## Finding the strain along [100] under uniaxial stress that gives TaMoAs3 (C2/m) a chosen volume per atom

For TaMoAs3 (C2/m), we look for the strain along [100] under uniaxial stress that gives a volume per atom of 18.456 Å³, to within 0.009 Å³. Each run is a PET-MAD-S 1.6 calculation in UPET. We can carry out runs at -1, -0.5, 0, +0.5 and +1 % and at no other settings.

The first run, at 0 %, gives 18.502 Å³. So far the value is too high. Physics gives a clear hint here: stretching a crystal usually gives it more volume. Following that hint, we move to -1 % and obtain 18.415 Å³. Drawing a straight line through the last two results, we expect the target at roughly -0.53 %. We run at -0.5 %, the closest available setting, and obtain 18.459 Å³. The search is finished, since this value is close enough to 18.456 Å³. It took three runs.